Finding the biaxial strain in the (001) plane that gives AuBr (I4_1/amd) the wanted volume per atom

So, for AuBr (I4_1/amd), we're looking for the biaxial strain in the (001) plane where the volume per atom comes out at 29.2 Å³, within 0.1 Å³. Each run is a PBE+D3(BJ) calculation in GPAW. Before guessing, remember that the setting can only be -1.5, 0, +1.5 and +3 %, because those are the runs we are able to do.

Our first run is at 0 %, and it returns 28.2 Å³. With the value too low, and given that stretching a crystal usually gives it more volume, the next setting to try is +3 %. It gives 29.2 Å³. So we are within the tolerance of the target and can stop here.